Target: a density of 5.07 g/cm³ for ZnSe (zinc blende), within 0.01 g/cm³. Setting to vary: strain along [111] under uniaxial stress. Each value is calculated with MACE-MPA-0 in MACE 0.3.16. The available settings are -2, -1, 0, +1 and +2 %. No other values can be run.

First run: -2 %. Result: 5.10 g/cm³. So far the value is too high. Physics helps here: stretching a crystal usually lowers its density. The next run therefore uses -1 % and gives 5.07 g/cm³. At -1 % we get 5.07 g/cm³. This is within the tolerance, so the search ends here after two runs.